This section looks for a crystal among 9 crystals of space group P-43m whose transverse speed of sound is 2.7 km/s, give or take 0.1 km/s. Candidates are calculated one by one with PET-MAD-S 1.6 in UPET. The mean nearest-neighbour distance of every candidate is already known from earlier calculations. The table below collects these values.

```
candidate   mean nearest-neighbour distance (Å)
Li4Zn4SbP3                                2.517
Ga4AsN3                                   2.055
Mg4TiN4                                   2.074
Al4SbP3                                   2.430
Sn5C3                                     2.325
In4SbP3                                   2.606
Ga4SbP3                                   2.417
Li4Zn4Sb3P                                2.585
Al4PN3                                    1.992
```

Looking at earlier results for crystals of space group P-43m, a larger mean nearest-neighbour distance usually comes with a lower transverse speed of sound. The search makes use of this.

The first candidate is In4SbP3, with a transverse speed of sound of 2.3 km/s. Since the result is below the target, the next candidate should have a smaller mean nearest-neighbour distance. We pick Li4Zn4SbP3 (2.517 Å), which gives 3.4 km/s. A linear estimate from the last two results points to a mean nearest-neighbour distance near 2.574 Å. The nearest remaining candidate is Li4Zn4Sb3P, at 2.585 Å, which yields 2.7 km/s. This is the crystal we were looking for, so the search stops here.